This search looked for the pressure at which W4SeS7 (P3m1) had a minimum direct gap of 1.63 eV, within 0.01 eV. All runs used GFN1-xTB in tblite 0.8.0. Runs could be carried out only at 0, 0.5, 1 and 2 GPa.

The first run, at 0 GPa, gave 1.49 eV.

The first result, obtained at the end of the available range, was too low. Only one direction was left to search, and 1 GPa was tried next. It gave 1.56 eV.

The last two runs, joined by a straight line, pointed to about 2.00 GPa. The next run was therefore made at 2 GPa, the nearest available setting, and gave 1.62 eV.

This was within the tolerance, and the search ended there.